# Finding a crystal with the required Fermi velocity among crystals that contain nickel

The Fermi velocity is to be 4.53 ×10⁵ m/s, within 0.20 ×10⁵ m/s, for one of 9 crystals that contain nickel. Candidates are calculated singly with LDA, using CP2K 2026.2. The following table lists the volume per atom for each candidate, taken from earlier calculations.

| candidate | structure | volume per atom (Å³) |
|---|---|---|
| NiHg | CsCl type | 14.38 |
| Ni3P | Cu3Au type | 9.99 |
| NiI | rock salt | 18.94 |
| NiSi | P6_3/mmc | 14.48 |
| MnNi2Si | Heusler | 10.75 |
| MnNi2Sn | Heusler | 12.81 |
| AlNi | Cmcm | 11.70 |
| VNi2 | Immm | 10.64 |
| TiNi | P4/nmm | 12.68 |

In earlier results for crystals that contain nickel, the volume per atom and Fermi velocity mostly rise together, a larger volume per atom going with a higher Fermi velocity. This shapes the choice. The first candidate is TiNi. Its Fermi velocity comes out at 2.21 ×10⁵ m/s. The result is too low, so a crystal with a larger volume per atom comes next: NiSi, with a volume per atom of 14.48 Å³. It gives 7.03 ×10⁵ m/s. A straight line through the last two results puts the target at a volume per atom of about 13.55 Å³. Of those left, MnNi2Sn is nearest (12.81 Å³) and gives 4.54 ×10⁵ m/s. That matches the target within the tolerance, and the search is complete after three runs.